Here we search for a formation energy of -2.889 eV/atom, within 0.060 eV/atom, among 12 crystals that contain niobium. Candidates are calculated one at a time with r2SCAN in VASP 6.6.1. The table below lists the mean nearest-neighbour distance for each candidate, taken from earlier calculations.

| candidate | mean nearest-neighbour distance (Å) |
|---|---|
| Nb3Ge (Cu3Au type) | 2.890 |
| Nb3WC2N2 (Pm) | 2.199 |
| HfTaNb2C4 (R3m) | 2.245 |
| TaNb5N6 (P-6) | 2.086 |
| Na2TaNbO6 (R3) | 2.006 |
| TaNbN2 (Pmmn) | 2.189 |
| Ta2Nb4Se15 (Cm) | 2.520 |
| TiNbW2Si4 (Pmm2) | 2.592 |
| HfNbN2 (C2/m) | 2.190 |
| TiTaNb2Co8 (R3m) | 2.453 |
| Ta5NbC3 (Cm) | 2.191 |
| TaNbCo6 (P-6m2) | 2.457 |

For crystals that contain niobium, a larger mean nearest-neighbour distance mostly goes with a higher formation energy, according to earlier results. This helps us decide which candidate to try.

Our first run is for HfNbN2, which gives -1.657 eV/atom. Since we are above the target, we move to a smaller mean nearest-neighbour distance and try TaNb5N6, with a mean nearest-neighbour distance of 2.086 Å. This gives -1.386 eV/atom. The result for TaNb5N6 is further off, although the rule of thumb said otherwise. This shows that the mean nearest-neighbour distance does not tell the whole story. We go on. Since we are above the target, we move to a smaller mean nearest-neighbour distance and try Na2TaNbO6, with a mean nearest-neighbour distance of 2.006 Å. This gives -2.861 eV/atom. This is within the tolerance, so this crystal is the one we were looking for.